The task is to find the pressure that gives MoSi2 (I4/mmm) a density of 6.343 g/cm³, to within 0.009 g/cm³. The density is calculated with PBEsol in GPAW. The settings open to calculation are 0, 1.5, 3, 4.5 and 6 GPa.

The first run, at 0 GPa, gives 6.325 g/cm³.

At this stage the value is too low. Because pressure raises the density, the search moves to 1.5 GPa. The result is 6.368 g/cm³. The search ends without a setting that meets the tolerance. The target of 6.343 g/cm³ is bracketed by the results for 0 GPa and 1.5 GPa, which are neighbours. Of these, 0 GPa comes closest, with 6.325 g/cm³. Between the two results, a straight line meets the target near 0.6 GPa.